Here we have 16 crystals of space group C222_1. We want one whose band gap is 3.035 eV, give or take 0.100 eV. The runs use PBEsol in GPAW 26.7.0, one candidate at a time. We start from the mean atomic mass, which is known for all candidates:

```
candidate,mean atomic mass (u)
NaLiAl2Se4,50
LuSc2TaO7,51
AlIn2As3,80
Y3TaO7,51
TiO2,27
K4ZnBi2,91
GeSnF4,45
Sc3TaO7,39
Ga2InSb3,103
Na2ZnPbO4,48
LaAs3O9,39
SnSiO4,35
Al3AsP2,36
AlIn2Sb3,104
Si4GeSn,51
Si2Ge3Sn,65
```

The mean atomic mass helps us here. In earlier results for crystals of space group C222_1, crystals with a higher mean atomic mass mostly had a smaller band gap. We begin with Si2Ge3Sn and obtain 0.361 eV. The value is below the target. Next comes TiO2, whose mean atomic mass is lower at 27 u. The result is 3.322 eV. The straight line through the last two results reaches the target at a mean atomic mass of about 31 u, and SnSiO4 (35 u) is closest among those left. It gives 3.003 eV. This crystal meets the target of 3.035 eV. The search ends after three runs.